# The share of Sr replaced by Ba that gives SrCuO2 (Cmcm) a chosen volume per atom

The volume per atom of SrCuO2 (Cmcm) should come to 15.35 Å³, within 0.10 Å³. The share of Sr replaced by Ba that achieves this is sought with MACE-MPA-0 in MACE 0.3.16. The available settings are 0, 25, 50, 75 and 100 %, and nothing in between can be run.

Run one: 100 %, giving 16.97 Å³.
Already at an end of the range, the first run gave a value that is too high. That leaves settings on one side only. Next is 50 %, which gives 15.93 Å³.
The last two results, joined by a straight line, point to about 22 %. At 25 %, the closest setting, the value is 15.38 Å³.
This lies within the tolerance. Done in three runs.